Target: birefringence of AlF3 (ReO3 type) equal to 0.003, tolerance 0.001. Variable: biaxial strain in the (111) plane. Method: PBEsol. Program: Quantum ESPRESSO. Runs are available only at the following settings: -0.75, 0, +0.75 and +1.5 %.

First run: setting 0 %, result 0.000. Result too low. To establish the direction, the next run is at +0.75 %: -0.003. The last two results, joined by a straight line, put the target near −0.75 %. The run is made at −0.75 %, the closest available setting, and gives 0.003. This value lies within the tolerance around the target of 0.003, so the search stops here.

Each run described above appears below, ordered by time of execution.

| strain (%) | birefringence, extraordinary less ordinary index |
|---|---|
| 0 | 0.000 |
| 0.75 | −0.003 |
| −0.75 | 0.003 |